**Picking a crystal by its minimum direct gap from among crystals of three elements**

I had 11 crystals of three elements and wanted one with a minimum direct gap of 2.454 eV, give or take 0.070 eV. Using PBEsol in the unnamed plane-wave code, I calculated the minimum direct gap for one candidate after another.

Here is the mean nearest-neighbour distance of each candidate, as found in earlier calculations.

| candidate | structure | mean nearest-neighbour distance (Å) |
|---|---|---|
| Ga7BP8 | Pm | 2.229 |
| Ce3TiO8 | C2/m | 2.180 |
| Zn5CdTe6 | P31m | 2.639 |
| NaMgP | P6_3mc | 2.641 |
| Cd4HgS5 | I-4 | 2.523 |
| Zr3TiO8 | P2/m | 2.033 |
| PtTeS | F-43m | 2.485 |
| CaGeO3 | R-3 | 1.967 |
| Zn2TeS | R3m | 2.399 |
| Zr4SeO7 | Pmm2 | 2.086 |
| Ba4MgO5 | I4/m | 2.408 |

For crystals of three elements, earlier results show a clear tendency: a larger mean nearest-neighbour distance mostly comes with a smaller minimum direct gap. I let this guide the choice. The search opens with PtTeS, whose minimum direct gap turns out to be 0.772 eV. That is too low, so next comes a crystal with a smaller mean nearest-neighbour distance: Zr4SeO7, with 2.086 Å. It gives 1.159 eV. The value is too low, so the next candidate has a smaller mean nearest-neighbour distance: CaGeO3, at 1.967 Å, giving 4.309 eV. Drawing a straight line through the last two results, I expect the target near a mean nearest-neighbour distance of 2.037 Å. The closest candidate left is Zr3TiO8, at 2.033 Å, which gives 2.442 eV. That meets the target of 2.454 eV, so this crystal is the one.